For MgH2 (rutile), the strain along [110] under uniaxial stress is sought at which the transverse strain comes to -0.106 %, with a tolerance of 0.010 %. Each run is an AM05 calculation in ABINIT 10.8.3. Calculations are available only at -1, -0.5, +0.5 and +1 %.

Beginning at -0.5 %, the calculation returns 0.046 %. So far the value is too high. It is known that a crystal that is stretched in one direction usually shrinks across it. The next run accordingly used +1 % and obtained -0.101 %. The result is close enough to -0.106 % to lie within the tolerance, so the search stops here.